The aim is to find which of 10 crystals that contain silver has a mean nearest-neighbour distance of 2.864 Å, within 0.030 Å. The mean nearest-neighbour distance is calculated for one candidate at a time, with r2SCAN in VASP. For all candidates, the mean atomic mass is known in advance. It is listed in the following table.

| candidate | structure | mean atomic mass (u) |
|---|---|---|
| Ni2AgSn | F-43m | 86 |
| VAg2PbO4 | P-6m2 | 67 |
| InAg3Au3Sn | P-6m2 | 144 |
| AgPd2Sn | P4/mmm | 110 |
| InAg7O4 | R-3m | 78 |
| CuAg | P3m1 | 86 |
| AgC | P6_3/mmc | 60 |
| Cu2AgBi | F-43m | 111 |
| AlGa2Ag3S6 | P31c | 57 |
| LiScAg2Cl6 | Fm-3m | 48 |

The choice of candidates rests on earlier results for crystals that contain silver. In these, the mean nearest-neighbour distance is mostly larger where the mean atomic mass is higher.

1. The first calculation is for InAg3Au3Sn. It yields a mean nearest-neighbour distance of 2.924 Å.
2. Since the result is too high, Cu2AgBi is chosen next for its lower mean atomic mass of 111 u. It yields 2.849 Å.

This crystal is therefore the one that was sought.